This section determines which biaxial strain in the (0001) plane brings the mean nearest-neighbour distance of Zn5Hg3S8 (P3m1) to 2.4006 Å within 0.0008 Å, using PBE in VASP. Calculations are available only at 0, +1, +2 and +3 %.

The first run, at +3 %, gives 2.4104 Å. It is known that stretching a crystal usually moves its atoms apart. Given a result that is too high, the search continued with +2 %, which gave 2.4055 Å. A linear estimate from the last two runs places the target near +1.0 %. The closest setting that can be used is +1 %, and it yields 2.4003 Å. With this result inside the tolerance, the search is complete.